Among 9 crystals that contain germanium, I look for one with a longitudinal speed of sound of 4.7 km/s, allowing 0.1 km/s either way. Each candidate is calculated separately with PET-OMat-S in UPET.

For each candidate, the mean nearest-neighbour distance is known from earlier calculations and is given here.

\begin{tabular}{lr}
\hline
candidate & mean nearest-neighbour distance (Å) \\
\hline
CaGe2 (R-3m) & 2.731 \\
Nb2MnGe (Ama2) & 2.552 \\
Mo3Ge (Pm-3n) & 2.551 \\
PdPtGe (I-4m2) & 2.555 \\
La2Pt2SiGe (Pmm2) & 2.709 \\
PdIrGe (Pm) & 2.493 \\
Zn2SiGeP4 (I-4) & 2.309 \\
MoSiGe (Cmcm) & 2.646 \\
SiGe5C4 (Cm) & 2.020 \\
\hline
\end{tabular}

For crystals that contain germanium, earlier results suggest that the longitudinal speed of sound is mostly lower where the mean nearest-neighbour distance is larger. I let this guide the search.

For Mo3Ge, the first crystal I calculate, the result is 6.2 km/s.

That is too high, so I turn to a crystal with a larger mean nearest-neighbour distance: CaGe2, whose mean nearest-neighbour distance is 2.731 Å. It gives 4.7 km/s.

This is the crystal I was looking for, so the search ends here.